# Screening crystals that contain cadmium for a target formation energy

Out of 13 crystals that contain cadmium, the goal is one with a formation energy of −2.69 eV/atom, within 0.10 eV/atom. Candidates are calculated one after another with MACE-MPA-0+D3(BJ) in MACE. The table below gives the known mean atomic mass of each candidate.

```
candidate          mean atomic mass (u)
CdHg3I2Br6 (Pmm2)                120.62
Zn2CdSnO4 (Imm2)                  53.23
Zn4Cd4Te7S (Cm)                  102.28
Al2CdSiO6 (P-3m1)                 29.05
MgZn2CdS4 (Pm)                    49.46
CdAl2O4 (spinel)                  32.91
Cd2TeSe (Cm)                     107.85
CdTe2 (Pa-3)                     122.54
Cd3Hg2SeS4 (R3m)                  94.56
Mg5CdO6 (C2/m)                    27.49
MnCdTe2 (Cm)                     105.64
MgZnCdS3 (P3m1)                   49.71
Zn3CdO4 (R3m)                     46.57
```

What helps in picking candidates is that, for crystals that contain cadmium, earlier results mostly pair a higher mean atomic mass with a higher formation energy.

The first candidate is Zn3CdO4, and its formation energy comes out at −1.43 eV/atom. We are above the target, so I chose Mg5CdO6, which has a lower mean atomic mass (27.49 u). The calculation gives −2.63 eV/atom. So this crystal is the one, found after two runs.